The task: find, among 11 crystals that contain arsenic, a crystal whose estimated Vickers hardness is 6.87 GPa within 0.10 GPa. We run r2SCAN+D3(BJ) in VASP, one candidate at a time.

The table shows the mean nearest-neighbour distance of every candidate, taken from earlier calculations.

```
candidate       structure  mean nearest-neighbour distance (Å)
AlGaInAs3            P3m1                               2.4696
BAs           zinc blende                               2.0640
InAs             wurtzite                               2.6304
Ga2SbAs             P-4m2                               2.5167
Al4Ga2Sb3As3           Pm                               2.5135
AlAs                 Pa-3                               2.4031
AlAs          zinc blende                               2.4472
Al4Sb3As            P-43m                               2.5581
GaInAs2              P3m1                               2.4945
Al4SbAs3            P-43m                               2.4879
GaAs          zinc blende                               2.4425
```

Earlier results for crystals that contain arsenic show that those with a larger mean nearest-neighbour distance mostly have a lower estimated Vickers hardness. We use this to choose the next candidate. Starting with Al4SbAs3, we get 6.27 GPa. Below the target, so a smaller mean nearest-neighbour distance is next: AlGaInAs3 with 2.4696 Å. Result: 5.94 GPa. The result for AlGaInAs3 moved away from the target, against the rule of thumb, so mean nearest-neighbour distance is not all that counts. We continue. Since that is too low, we choose GaAs, with a smaller mean nearest-neighbour distance of 2.4425 Å, and obtain 7.16 GPa. Too high, which points to a larger mean nearest-neighbour distance. AlAs (zinc blende), at 2.4472 Å, gives 6.87 GPa. This is the crystal we were after, found after four runs.